The goal is to find the pressure at which the volume per atom for ScInO3 (R32) comes to 12.09 Å³, within 0.03 Å³. I ran MACE-MPA-0 calculations in MACE 0.3.16 at several settings. Keep in mind that runs are only possible at 0, 2, 4, 6 and 8 GPa, so the answer has to be one of those settings.

At 0 GPa, the first calculation comes out at 12.65 Å³. The value so far is too high. Since pressure lowers the volume per atom, the next setting to try is 4 GPa, which gave 12.35 Å³. Drawing a straight line through the last two results puts the target at roughly 7.5 GPa. The closest available setting, 8 GPa, gives 12.08 Å³. The search ends at 8 GPa, with 12.08 Å³ against 12.09 Å³, after three runs in total.

For reference, this table lists every run from above in the order they were done.

| pressure (GPa) | volume per atom (Å³) |
|---|---|
| 0 | 12.65 |
| 4 | 12.35 |
| 8 | 12.08 |